## Which share of Ga replaced by Al puts the lattice parameter a of ZnGa4CdO8 (F-43m) where we want it

The question is at which share of Ga replaced by Al the lattice parameter a of ZnGa4CdO8 (F-43m) reaches 8.4370 Å, within 0.0100 Å. I answered it with LDA calculations in SIESTA 5.4.2. For this one, runs can be done at 0, 25, 50, 75 and 100 % and nowhere in between.

The run at 100 % is the starting point, and it yields 8.1788 Å. The first run already used the setting at the end of the range, and the value came out too low. That leaves only the settings on one side to try, so the next run was 50 %. It gave 8.3078 Å. That step went the right way but not far enough, so the next run is further on, at 25 %. It gives 8.3711 Å. We moved toward the target but didn't reach it, so I continued to 0 %, which gives 8.4331 Å. The result is within the tolerance around the target, which ends the search after four runs.